The biaxial strain in the (001) plane at which AlGa5P6 (Cm) attains a specified density

The density of AlGa5P6 (Cm) is to be brought to 3.860 g/cm³, within 0.010 g/cm³, by adjusting the biaxial strain in the (001) plane. All runs use PBEsol in VASP. The runs were restricted to -2, -1, 0, +1 and +2 %, and no other settings can be evaluated.

The search begins at -1 %, which gives 3.916 g/cm³.

At this stage the result is too high. It is known that stretching a crystal usually lowers its density. The search therefore moves to +1 %, where the value is 3.798 g/cm³.

A linear estimate from the last two results places the target near -0.1 %. At 0 %, the closest setting available, the value is 3.856 g/cm³.

This lies within the tolerance, and the search ends here.